This search targets a volume per atom of 16.846 Å³ (within 0.400 Å³) among 10 crystals of space group C2. I calculate candidates one by one with SevenNet-l3i5 in SevenNet. The following table lists the mean atomic mass of all candidates, which is known beforehand.

| candidate | mean atomic mass (u) |
|---|---|
| Al3As2PO12 | 25.2 |
| Li4YTaO6 | 32.8 |
| Si2GeO6 | 25.0 |
| V2MnFeO7 | 29.5 |
| AlGa2InP4 | 50.6 |
| ScIn3Si4O14 | 33.0 |
| Ta3Si5Ge | 84.0 |
| SiGeS2O2 | 32.8 |
| AlInHgSe2S2 | 80.6 |
| K4ZrHfF12 | 36.3 |

For crystals of space group C2, earlier results indicate that the volume per atom is mostly larger where the mean atomic mass is higher. This guides my choice.

For the first candidate, Li4YTaO6, the calculation gives 10.562 Å³.

Too low. A crystal with a higher mean atomic mass comes next, namely AlInHgSe2S2 at 80.6 u, which gives 26.656 Å³.

From a linear estimate based on the last two results, I expect the target near a mean atomic mass of 51.5 u. The nearest remaining candidate is AlGa2InP4, at 50.6 u, which yields 22.149 Å³.

Since the value is too high, the next candidate should have a lower mean atomic mass. I take ScIn3Si4O14 (33.0 u), which yields 12.278 Å³.

A linear estimate from the last two points gives a mean atomic mass of about 41.1 u. I therefore calculate K4ZrHfF12, with 36.3 u the closest remaining, and get 15.118 Å³.

For a target of 16.846 Å³, the results so far narrow the expected mean atomic mass to the interval from 36.3 u to 50.6 u. None of the untried candidates lies within this interval, and the search therefore ends without a hit. The best result, obtained for K4ZrHfF12, was 15.118 Å³.